Screening crystals of space group P4/mmm for a target volume per atom

Out of 12 crystals of space group P4/mmm, the goal is one with a volume per atom of 19.12 Å³, within 0.50 Å³. Candidates are calculated one after another with PBE in VASP. Here are the candidates with their mean atomic mass, which is known beforehand.

```
candidate  mean atomic mass (u)
Zr2Si3                       53
Ca2Te2H5                     38
HfTi2Ge3                     82
SiC4                         15
Si2I                         61
Ga3SbN2                      60
SrCdCl4                      57
SbS                          77
MoSi2                        51
Si3Sb2Te                     76
SiGe5                        65
BiAsS                       105
```

A rule of thumb from earlier work on crystals of space group P4/mmm: where the mean atomic mass is higher, the volume per atom is mostly larger. This guides the choice here.

1. The calculation for Si2I, the first candidate, gives 23.78 Å³.
2. We are above the target, so I chose MoSi2, which has a lower mean atomic mass (51 u). The calculation gives 19.32 Å³.

So this crystal is the one, found after two runs.